Target: a mean nearest-neighbour distance of 1.327 Å, with a tolerance of 0.007 Å. Candidates: 12 crystals that contain hydrogen. Each is calculated in turn with HSE06+D3 in VASP 6.6.1. Here are the candidates with their known mean atomic masses:

| candidate | structure | mean atomic mass (u) |
|---|---|---|
| PbH9C3Cl | P2_1/m | 21 |
| H4CN2O | P-42_1m | 8 |
| H11C16N3 | P-1 | 8 |
| H2SeC4N | P2_1/c | 18 |
| H6SeC8 | P2_1 | 12 |
| AsH2C8SF3 | P-1 | 17 |
| H3C5 | P2_1/c | 8 |
| TeH2C10O2F4 | P-1 | 19 |
| MoH3F3 | R3m | 22 |
| HC4BrN | P-1 | 20 |
| H2C8SNF3 | P-1 | 13 |
| H4SeCN2 | P2_12_12 | 15 |

We choose candidates with one rule in mind: in earlier results for crystals that contain hydrogen, those with a higher mean atomic mass mostly had a larger mean nearest-neighbour distance. Candidate one: H2SeC4N. Result: 1.281 Å. Because the result is too low, TeH2C10O2F4 is calculated next. Its mean atomic mass of 19 u is higher, and it yields 1.325 Å. The value is within the tolerance, so the search ends with this crystal after two runs.